At which strain along [11-20] under uniaxial stress does the uniaxial stress of Si3GeSnC3 (P3m1) come to 2.849 GPa, within 0.300 GPa? We determine this with PET-OMat-S in UPET. Calculations are possible at -1.6, -0.8, +0.8 and +1.6 % and at no intermediate or further settings.

We start at −1.6 % and obtain −2.934 GPa. So far the result is too low, and more stretching needs more tensile stress. The search therefore continues with +0.8 % and obtains 1.512 GPa. From a linear estimate through the last two runs, the target lies at about +1.52 %. The closest setting we can use is +1.6 %, which gives 2.700 GPa. This lies within the tolerance of the target, so the search ends.

The runs described so far appear in the following table in the order of their completion.

| strain (%) | uniaxial stress (GPa) |
|---|---|
| −1.6 | −2.934 |
| 0.8 | 1.512 |
| 1.6 | 2.700 |